### Finding the biaxial strain in the (100) plane that gives Fe4Ni (C2/m) the wanted maximum atomic spin moment

This search concerns Fe4Ni (C2/m). We want the biaxial strain in the (100) plane at which its maximum atomic spin moment is 2.41 μB, within 0.01 μB. All runs use PBE in VASP. Only the settings -1.5, 0, +1.5 and +3 % can be used for the runs.

The search starts at 0 %, with a result of 2.49 μB. The value is too high. We do not yet know the direction. A second run at -1.5 % gives 2.41 μB. This is within the tolerance, so the search ends.